The question here is at which biaxial strain in the (001) plane the volume per atom of TiTaVSi6 (P2) reaches 13.58 Å³, within 0.03 Å³, and we answer it with MACE-MPA-0 calculations in MACE 0.3.16. Keep in mind, though, that runs are possible at -3, -2, -1 and 0 % and nowhere in between.

Our opening run at −2 % yields 13.39 Å³. The value so far is too low, and since stretching a crystal usually gives it more volume, the next setting to try is −1 %, which gives 13.59 Å³. So we have hit the target of 13.58 Å³ within the tolerance, and it took two runs in total.